Searching crystals of four elements for a chosen volume per atom

Which of 11 crystals of four elements has a volume per atom of 13.12 Å³, within 0.20 Å³? We calculated the volume per atom one candidate at a time with PBE+U in VASP. The mean atomic mass, already known for every candidate, is listed below.

```
candidate	structure	mean atomic mass (u)
RbVGe3O9	P-6c2	35.6
InCoAg2F7	Imma	47.5
CaV3CoO10	P-1	27.5
LiNi2O2F	P4/nmm	29.2
Rb2CrSi3O9	P1	30.1
KGdSiS4	P2_1/m	50.4
Li2MnSeO6	Pnn2	24.4
Gd3Ni7BP	P6_3/mmc	77.0
Na2CoNiF6	C2	27.8
RbGdNb2O7	P4/mmm	49.1
GaInCo3O6	Cm	41.6
```

The choice is guided by earlier results for crystals of four elements, in which a higher mean atomic mass mostly came with a larger volume per atom.

The first candidate is Gd3Ni7BP, whose volume per atom comes out as 14.28 Å³. This is too high, so we turned to a crystal with a lower mean atomic mass: KGdSiS4, whose mean atomic mass is 50.4 u, gives 25.62 Å³. The result for KGdSiS4 moved away from the target, against the rule of thumb, so the mean atomic mass is clearly not all that counts. We continued the search nonetheless. Since the result is too high, we chose Li2MnSeO6, whose mean atomic mass is lower at 24.4 u, and obtained 9.58 Å³. The last two results, taken on a straight line, call for a mean atomic mass near 30.1 u, and the best match remaining, Rb2CrSi3O9 with 30.1 u, gives 15.29 Å³. Joining the last two results by a straight line suggests a mean atomic mass of roughly 27.9 u. The closest remaining candidate is Na2CoNiF6, at 27.8 u, which yields 13.16 Å³. This is within the tolerance, so the crystal sought has been found after five runs.